## Crystals of space group I-42d: identification of a crystal with a target band gap

To identify a crystal with a band gap of 0.387 eV (tolerance 0.070 eV) among 10 crystals of space group I-42d, candidates were calculated sequentially with N12 in VASP 6.6.1. Values of mean nearest-neighbour distance for each candidate, from earlier calculations, are listed below.

\begin{tabular}{lr}
\hline
candidate & mean nearest-neighbour distance (Å) \\
\hline
MgGeSb2 & 2.6830 \\
MgGeBi2 & 2.7892 \\
AlAgS2 & 2.3112 \\
AlAuTe2 & 2.6508 \\
MgHgTe2 & 2.7939 \\
AlInP2 & 2.3891 \\
Zn2SeS & 2.3559 \\
MgGeAs2 & 2.4694 \\
ZnSnP2 & 2.3992 \\
ZnGeAs2 & 2.4372 \\
\hline
\end{tabular}

Earlier results for crystals of space group I-42d show that those with a larger mean nearest-neighbour distance mostly have a smaller band gap. This guides the choice of candidates. Starting with MgGeSb2, the result is 0.258 eV. Since the value is below the target, AlAuTe2 is chosen next for its smaller mean nearest-neighbour distance of 2.6508 Å. It yields 0.368 eV. The crystal therefore matches the target, and no further candidates are needed.